# Which of the crystals of three elements has the wanted density of states near the Fermi level

Among 12 crystals of three elements, find one with a density of states near the Fermi level of 0.198 states/eV per atom to within 0.010 states/eV per atom. Each candidate needs its own WC calculation in GPAW 26.7.0. Before these calculations, each crystal structure had been relaxed with rev-vdW-DF2. The known values of mean atomic mass for the candidates are as follows.

| candidate | structure | mean atomic mass (u) |
|---|---|---|
| BiFeO3 | P4mm | 62.6 |
| ZrPdSe4 | P2/m | 85.6 |
| TaSeS | R3m | 97.3 |
| CuPbO2 | P4/nmm | 75.7 |
| RuBiO3 | P4mm | 71.6 |
| AlCuSe2 | Amm2 | 62.1 |
| Ga2Ge2Te5 | P-3m1 | 102.5 |
| CoAuSn4 | C2/m | 121.8 |
| SiSbI | P3m1 | 92.2 |
| SiSbBr | P3m1 | 76.6 |
| NbMoSe4 | P-6m2 | 84.1 |
| CoAuAs4 | C2/m | 92.6 |

For crystals of three elements, earlier results link mean atomic mass and density of states near the Fermi level. Where the mean atomic mass is higher, the density of states near the Fermi level is mostly higher too. That steers the search. We begin with ZrPdSe4. It gives 0.310 states/eV per atom. The result is above the target. We move to RuBiO3, with a lower mean atomic mass of 71.6 u. Its result is 0.510 states/eV per atom. This goes the wrong way. RuBiO3 breaks the rule of thumb, which shows that the mean atomic mass alone does not decide. The search continues. A lower mean atomic mass should bring the value down. So we try AlCuSe2, at 62.1 u. The result is 0.198 states/eV per atom. This is the crystal we were looking for.